Using VASP 6.6.1 with PBE, we look for the biaxial strain in the (001) plane at which the density of states near the Fermi level of HgPd (P4/mmm) comes to 0.438 states/eV per atom, to within 0.008 states/eV per atom. Runs are possible only at 0, +1.5, +3 and +4.5 %.

With 0 % as the starting point, the value is 0.282 states/eV per atom. With the first run at a limit of the range and its value too low, the remaining choices all lie on one side. The run at +3 % yields 0.415 states/eV per atom.

Moving further in the same direction, a run at +4.5 % yields 0.439 states/eV per atom. After three runs, +4.5 % gives 0.439 states/eV per atom, which meets the target of 0.438 states/eV per atom.